**Cu3Pd (P4/mmm): the pressure that gives a chosen lattice parameter a**

The question here is the pressure at which the lattice parameter a of Cu3Pd (P4/mmm) comes to 3.7094 Å, within 0.0020 Å. It is answered by calculations with PET-OMat-S in UPET 0.3.1. Calculations can be done at 0, 1.5, 3 and 4.5 GPa and at no other setting.

A first calculation at 0 GPa yields 3.7204 Å. It is known that pressure usually shortens the lattice parameters. With the current value too high, the search continues at 1.5 GPa, which yields 3.7088 Å. This is within the tolerance, and the search ends. To reach exactly 3.7094 Å, the setting would need to be about 1.42 GPa, as interpolation between runs shows.